### Finding the share of Si replaced by B that gives Si3C2 (Cm) the wanted lattice parameter a

Let's find which share of Si replaced by B brings the lattice parameter a of Si3C2 (Cm) to 16.4892 Å, within 0.0300 Å. The calculations use PBEsol in the unnamed plane-wave code. The set of possible runs is limited to 0, 4.17, 8.33 and 16.67 %.

Starting at 0 %, the result is 17.0991 Å. So the opening run was at the edge of the range, and it gave too high a value. There is no room to go further out, which means every remaining candidate is on one side. We take 8.33 % next and get 16.7873 Å. Using a straight line through the two latest runs, we'd expect the target at about 16.3 %. We run the nearest setting, 16.67 %, and get 16.4803 Å. Since this is within the tolerance of the target value, there is no need for another run.